The question is which pressure gives ZnCd2SeS2 (P3m1) a lattice parameter c of 9.9819 Å, within a tolerance of 0.0100 Å. Each step is a calculation with PBEsol, carried out in VASP. Runs are available at 0, 1.5, 3, 4.5 and 6 GPa and at no other settings.

A first calculation at 0 GPa yields 10.0942 Å.

It is known that pressure usually shortens the lattice parameters. Since the value found so far is too high, the search shifts accordingly to 1.5 GPa, where the result is 10.0347 Å.

Fitting a straight line to the last two points puts the target near 2.8 GPa. At 3 GPa, the nearest setting available, the result is 9.9829 Å.

The result of 9.9829 Å at 3 GPa lies within the tolerance, so the search stops here.